**A target density for BiSbS3 (R3m): search over the share of S replaced by Se**

For BiSbS3 (R3m), a density of 6.600 g/cm³ is wanted, within 0.060 g/cm³. The share of S replaced by Se that gives it is found from PBE+D3(BJ) calculations in VASP. Available settings: 0, 33.3, 66.7 and 100 %. No other settings can be run.

A first run at 100 % gives 6.928 g/cm³. Too high a value was returned by the first run. That run had been made at an extreme setting. For this reason the remaining candidates all lie on one side, and 66.7 % is taken next. The result is 6.579 g/cm³. The result is close enough to 6.600 g/cm³, and the search is complete.